Task: determine the biaxial strain in its plane for which the electron affinity of HfS2 (single layer) equals 5.08 eV to within 0.01 eV, using PBEsol calculations in SIESTA 5.4.2. Calculations can only be run at the following settings: -1.5, 0, +1.5 and +3 %.

The first run, at 0 %, gives 5.15 eV. Since the result exceeds the target and one run gives no direction, we next try +1.5 % and obtain 5.08 eV. This meets the target: at +1.5 % the value is 5.08 eV, against 5.08 eV, after two runs.